Using MACE-MPA-0 in MACE 0.3.16, we searched for the share of Zn replaced by Mg that brings the lattice parameter a of Zn (hcp) to 3.1389 Å, with a tolerance of 0.0200 Å. Only the settings 0, 25, 87.5 and 100 % were available for runs, and no values between them have been computed.

The first run, at 0 %, gave 2.6524 Å. Since the first result was too low and had come from a setting at the edge of the range, every remaining candidate lay on a single side of it. The search moved to 25 %, and this run gave 2.8796 Å. The direction was right but the step was too small, so the following run went further, to 87.5 %, where we found 3.1365 Å. This lies within the tolerance, so the search ended here after three runs.

The following table gathers the runs covered so far and keeps them in the order in which they were done.

| share replaced (%) | a (Å) |
|---|---|
| 0 | 2.6524 |
| 25 | 2.8796 |
| 87.5 | 3.1365 |